Identifying a crystal with the required formation energy from among crystals of three elements

This memo sets out a search among 15 crystals of three elements for a formation energy of -2.031 eV/atom within 0.090 eV/atom, calculating one candidate at a time with PBE+U in VASP. The mean atomic mass of each candidate is already known and is listed below.

| candidate | structure | mean atomic mass (u) |
|---|---|---|
| CrBe2O4 | Pbam | 19.1 |
| Ba2CoO3 | C2/c | 63.6 |
| BaEuSi4 | Pnma | 66.9 |
| Gd3GaRu2 | Fd-3m | 123.9 |
| Gd2Fe21B6 | Fm-3m | 53.5 |
| Cd4Fe6O13 | Fmm2 | 43.2 |
| KMn2F7 | Cmmm | 28.2 |
| FeRh2O4 | I4_1/amd | 46.5 |
| Gd3Ga4Cu4 | Cm | 91.3 |
| Cr2Pb3O7 | Cmc2_1 | 69.8 |
| Na6NiO4 | Cmc2_1 | 23.7 |
| Mn2Ag4O5 | Fddd | 56.5 |
| NdMn7O12 | Im-3 | 36.0 |
| Co2Ag2O3 | P2_1/c | 54.5 |
| CoHgF5 | P2_1/c | 50.6 |

Among crystals of three elements, a higher mean atomic mass has generally gone with a higher formation energy in earlier results, and the search is steered accordingly.

The first calculation, for CrBe2O4, yields -2.465 eV/atom. This is below the target, so a crystal with a higher mean atomic mass was chosen next: NdMn7O12, whose mean atomic mass is 36.0 u. It gives -2.239 eV/atom. The last two results, joined by a straight line, point to a mean atomic mass of about 51.6 u. CoHgF5, with 50.6 u, is the closest remaining candidate and gives -1.983 eV/atom. This crystal meets the requirement, and no further candidates need checking.